Finding the pressure that gives NiPdRh4S8 (F-43m) the wanted density

For NiPdRh4S8 (F-43m), we search for the pressure that gives a density of 5.94 g/cm³, within 0.01 g/cm³. Each run uses PBE in Quantum ESPRESSO. We can run the calculations only at 0, 1.5, 3 and 6 GPa.

The first run, at 1.5 GPa, gives 5.87 g/cm³. With the value too low, we turn to 3 GPa, because pressure raises the density. This run gives 5.94 g/cm³. That is close enough to the target of 5.94 g/cm³, and the search ends.